**Candidate search by elastic constant C11 across crystals that contain indium**

This memo reports a search among 12 crystals that contain indium for one with an elastic constant C11 of 146.58 GPa, to within 5.00 GPa. Candidates are calculated one after another with PET-MAD-S 1.6 using UPET 0.3.1.

Below are the candidates with their mean nearest-neighbour distance, obtained in earlier calculations.

```
candidate     structure  mean nearest-neighbour distance (Å)
Ga3InN4           Pm-3m                               2.1739
InBi        zinc blende                               2.9219
In5As2P3            R3m                               2.5769
Al2GaInSe6           R3                               2.5553
AlIn4Sb3P2          R3m                               2.6235
Ga2InSb2N         I-4m2                               2.4125
Ga2InAu3C3        P-62m                               2.0765
InBSbP             P3m1                               2.1935
La2InAu2Ge         P3m1                               2.8716
Al5In3Sb8          P3m1                               2.7089
GaIn4Bi5            R3m                               2.8669
InPd7             Fm-3m                               2.7922
```

As earlier results for crystals that contain indium show, a larger mean nearest-neighbour distance usually means a lower elastic constant C11. Candidates are chosen with this in mind.

First up is Al5In3Sb8, at 84.86 GPa. That is too low, so a crystal with a smaller mean nearest-neighbour distance is next: Al2GaInSe6, with a mean nearest-neighbour distance of 2.5553 Å. It gives 125.83 GPa. On a linear estimate, the target corresponds to a mean nearest-neighbour distance of about 2.4775 Å. Running Ga2InSb2N, the closest remaining candidate at 2.4125 Å, gives 58.98 GPa. Contrary to the trend, Ga2InSb2N moves the result away from the target. The search proceeds with mean nearest-neighbour distance as a rough guide only. Next, Ga2InAu3C3, picked for its smaller mean nearest-neighbour distance of 2.0765 Å because the last value was too low. It returns 149.17 GPa. This is the crystal the search was looking for, so it ends here.